The share of Se replaced by Te at which the volume per atom of ZnIn2Se4 (I-42m) comes to 33.58 Å³, within 0.30 Å³, is sought. Calculations were performed with PBE+D3(BJ) in SIESTA 5.4.2. No settings other than 0, 25, 50, 75 and 100 % were considered in the calculations.

A first run is made at 0 %. It gives 27.40 Å³. A value that was too low was obtained in the first run, which used one of the two extreme settings. The remaining candidates all lay on one side, and 25 % was taken next. The result was 29.04 Å³. A straight line through the last two runs reaches the target at about 94 %. The nearest available setting is 100 %, which gives 33.77 Å³. The target 33.58 Å³ is thereby reached within the tolerance, and no further runs were made.